### Finding the right share of S replaced by Se for a chosen lattice parameter a in NbCu3S4 (P-43m)

Calculations with PBEsol, run in VASP 6.6.1, are used here to find the share of S replaced by Se that brings the lattice parameter a of NbCu3S4 (P-43m) to 5.600 Å within 0.009 Å. Not every setting is open to calculation. Runs can be carried out at 0, 25, 50, 75 and 100 % only.

Starting at 0 %, the calculation gives 5.424 Å. A shortfall at the very edge of the range tells us where not to look. The search therefore continues on the one remaining side with 50 %, which returns 5.509 Å. The direction was right but the distance was not, so 75 % comes next, with a result of 5.552 Å. Closer, but not close enough. Pushing on to 100 % gives 5.595 Å. This lands close enough to the target of 5.600 Å, and the search stops there.